**Finding the biaxial strain in the (001) plane that gives GeSnO4 (P2_1/c) a target minimum direct gap**

For GeSnO4 (P2_1/c), I want the biaxial strain in the (001) plane that puts the minimum direct gap at 2.787 eV, within 0.010 eV. The runs use HSE06@PBE in GPAW 26.7.0. Before these calculations, the structures were relaxed with PBEsol. I can give results for -1, -0.5, 0, +0.5 and +1 % only, since these are the settings at which runs are possible.

I start at 0 %, which gives 2.848 eV.

This is above the target, and one run does not show which way to move. A second run at -0.5 % gives 2.905 eV.

Drawing a straight line through the last two results, I expect the target at about +0.54 %. At +0.5 %, the nearest setting, I get 2.789 eV.

It meets the target of 2.787 eV within the tolerance, so I made no further runs.